Searching among crystals of space group Cm for a target volume per atom

Among 9 crystals of space group Cm, we look for a volume per atom of 23.80 Å³, within 0.60 Å³. The volume per atom of each candidate is calculated in turn, with PET-OMAD-S in UPET 0.3.1. The mean atomic mass of all candidates is known beforehand and is given in the table.

```
candidate    mean atomic mass (u)
Y2Sc3InN6                    42.6
TaNbW2As8                   103.4
Zr3Hf5N8                     79.9
YSc3GaN5                     36.4
Mg4Zn2Te3S3                  58.9
ZnCd4Se3S2                   81.6
AlIn5As6                     87.6
Zn3Cd5Te8                   111.2
Si2GeSnC2                    45.3
```

Earlier results for crystals of space group Cm suggest a trend: a higher mean atomic mass usually comes with a larger volume per atom. The choice of candidates follows this trend.

Our first calculation is for Zr3Hf5N8, with a result of 11.52 Å³. To bring the result up, we pick a crystal with a higher mean atomic mass, namely Zn3Cd5Te8 at 111.2 u. The calculation gives 31.78 Å³. From the last two results, a straight line suggests a mean atomic mass of roughly 98.9 u. Among the candidates still open, TaNbW2As8 is closest with 103.4 u. It gives 17.23 Å³. After three runs, the search ends without a match. The results so far, together with the rule that guided the search, place the wanted crystal at a mean atomic mass between 103.4 u and 111.2 u, but none of the untried candidates falls in that range. The closest result was that of TaNbW2As8, at 17.23 Å³.